Target: a Fermi velocity of 5.9 ×10⁵ m/s, within 0.2 ×10⁵ m/s, among 12 crystals of space group R-3m. Each candidate is calculated in turn with PBEsol in Quantum ESPRESSO 7.5. Known values of the volume per atom, from earlier calculations, are as follows.

```
candidate  volume per atom (Å³)
GaInP2                    18.30
AlPb                      24.47
ZrWN2                     10.76
ZrMoN2                    10.74
Zr2NO                     11.82
TiCrN2                     8.85
ZrCrN2                    10.03
Ti2AsC                    13.11
Ga2AsP                    17.55
Al3Rh                     15.08
TiCrC2                     8.93
Ni3Pd                     11.65
```

Earlier results for crystals of space group R-3m show that those with a larger volume per atom mostly have a higher Fermi velocity. This guides the choice of candidates.

Ti2AsC was calculated first and gives 3.0 ×10⁵ m/s. The value is below target. A larger volume per atom should help, so Ga2AsP (volume per atom 17.55 Å³) was run next and gives 8.4 ×10⁵ m/s. The next choice follows a straight line through the last two results, which reaches the target at a volume per atom near 15.49 Å³. Nearest remaining is Al3Rh (15.08 Å³), with 6.0 ×10⁵ m/s. This is the crystal the search was looking for, so it ends here.